### Biaxial strain in the (0001) plane required for a given volume per atom of NbSn2Se3S3 (P3m1)

For NbSn2Se3S3 (P3m1), the biaxial strain in the (0001) plane is sought at which the volume per atom equals 22.21 Å³ within 0.07 Å³. All runs use rev-vdW-DF2 in CP2K. Runs exist for -4.5, -3, -1.5 and 0 % only.

Starting at 0 % yields 23.57 Å³. The value so far is too high. Since stretching a crystal usually gives it more volume, the next setting is −1.5 %, on the side this points to. It gives 23.14 Å³. Drawing a straight line through the two latest results puts the target near −4.7 %. At −4.5 %, the nearest setting, the result is 22.24 Å³. Here the result is close enough to 22.21 Å³ to fall within the tolerance, which ends the search.